**Screening crystals that contain lithium for a specified density**

Task: search 10 crystals that contain lithium for a density of 6.47 g/cm³ within 0.10 g/cm³, running AM05 in SIESTA 5.4.2 for one candidate at a time. The candidates, with their known mean atomic mass:

| candidate | structure | mean atomic mass (u) |
|---|---|---|
| LiAlSn | half-Heusler | 51 |
| LiAlSi | half-Heusler | 21 |
| Li6SeC | P-6m2 | 17 |
| LiLaCdSb2 | Pmmm | 100 |
| SrLi2TaNbO7 | P4/mmm | 41 |
| Li2Se | Pn-3m | 31 |
| Li4Tl2CS | R-3m | 60 |
| Li3LaBiP | P3m1 | 67 |
| LiSc | P4/mmm | 26 |
| Li8SeS3 | Pm-3m | 19 |

Earlier results for crystals that contain lithium show that a higher mean atomic mass mostly goes with a higher density. This guides the choice.

The first candidate is Li8SeS3, with a density of 1.96 g/cm³. Since the value is too low, Li3LaBiP follows, its mean atomic mass being higher at 67 u. It yields 5.34 g/cm³. Too low, so the next pick has a higher mean atomic mass: LiLaCdSb2, 100 u, giving 6.52 g/cm³. This is the one looked for. It agrees with 6.47 g/cm³ within the tolerance.